Tuning the biaxial strain in the (0001) plane to reach a chosen strain normal to the plane for MnPdBiSb (P3m1)

Using PET-OMat-S in UPET 0.3.1, we searched for the biaxial strain in the (0001) plane at which the strain normal to the plane of MnPdBiSb (P3m1) equalled -1.59 % within 0.20 %. Runs could be carried out only at -1.5, -0.75, +0.75 and +1.5 %, so the search was restricted to these settings.

The first run, at -0.75 %, gave 0.81 %.

Given a value that was too high, and given that a crystal that is stretched in a plane usually gets thinner across it, the search moved to +0.75 %. The calculation returned -0.79 %.

The linear estimate from the last two runs was about +1.50 %. The closest setting available was +1.5 %, and it gave -1.47 %.

This fell within the tolerance, so the search was complete after three runs.